We search 9 crystals of space group Amm2 that contain nitrogen for a volume per atom of 32.50 Å³, allowing 0.80 Å³ either way. One candidate at a time, the volume per atom is calculated with rev-vdW-DF2 in VASP. Here is the mean atomic mass of each candidate, known before the search begins.

```
candidate	mean atomic mass (u)
AlBAsN	31.68
GaBN2	27.14
HgPI2N	99.87
Al2B4AsN5	20.18
GaBAsN	42.37
GaB2N3	22.23
HgAsI2N	108.66
GaB5P2N4	20.15
HgSbI2N	118.03
```

When choosing among crystals of space group Amm2 that contain nitrogen, it helps that a higher mean atomic mass has mostly gone with a larger volume per atom in earlier results for such crystals. We let this guide the search.

The search opens with Al2B4AsN5, whose calculated volume per atom is 11.17 Å³.

The result is below the target. We therefore move to a higher mean atomic mass and try HgAsI2N (108.66 u), which gives 31.99 Å³.

This crystal matches the target of 32.50 Å³, so the search ends after two runs.